# Al2AsP (P3m1): setting the strain normal to the plane through the choice of biaxial strain in the (11-20) plane

To find the biaxial strain in the (11-20) plane at which Al2AsP (P3m1) has a strain normal to the plane of -1.35 % (within 0.20 %), I ran a series of PBEsol calculations in VASP. Runs are possible at -2.4, -1.2, +1.2 and +2.4 % and at no other settings.

At -1.2 %, the calculation gives 0.89 %.

At this point the result is too high. It is known that a crystal that is stretched in a plane usually gets thinner across it, so the search moves to +1.2 %. This gives -0.77 %.

Linearly, the target would be reached at about +2.0 %. The nearest setting available is +2.4 %, and it yields -1.45 %.

The result is within the tolerance, which ends the search after three runs.